## Hunting through crystals of two elements for a target phonon-limited resistivity at 300 K

The task: find among 12 crystals of two elements one whose phonon-limited resistivity at 300 K is 16 μΩ cm, within 1 μΩ cm. I worked through the candidates one at a time with r2SCAN in the unnamed code.

Here is the Drude plasma energy of each candidate, as found in earlier calculations.

| candidate | Drude plasma energy (eV) |
|---|---|
| ScPd3 (Cu3Au type) | 4.9 |
| VW2 (I4/mmm) | 6.9 |
| Ta3Mo2 (I4/mmm) | 7.1 |
| V2Pd (P4/nmm) | 4.6 |
| Ta3Mo2 (R-3m) | 5.6 |
| Ta2Si (CdI2 type) | 4.2 |
| W2P3 (P-6m2) | 3.1 |
| HfN (rock salt) | 9.3 |
| Mo2C (Pnnm) | 6.1 |
| WMo3 (P4/mmm) | 7.6 |
| GaRu (CsCl type) | 7.6 |
| TiB (Cmcm) | 4.7 |

Among crystals of two elements, earlier results suggest that a higher Drude plasma energy mostly goes with a lower phonon-limited resistivity at 300 K. That gave me a way to choose.

1. I began with GaRu and got 11 μΩ cm.
2. The result is below the target, so I picked VW2, whose Drude plasma energy is lower at 6.9 eV. It gives 5 μΩ cm.
3. With VW2, the value went the wrong way despite the rule of thumb. Clearly the Drude plasma energy is not the whole story, and the search continues. Falling short of the target, I turned to a crystal with a lower Drude plasma energy, TiB at 4.7 eV. It gives 15 μΩ cm.

So this is the crystal the search was meant to find.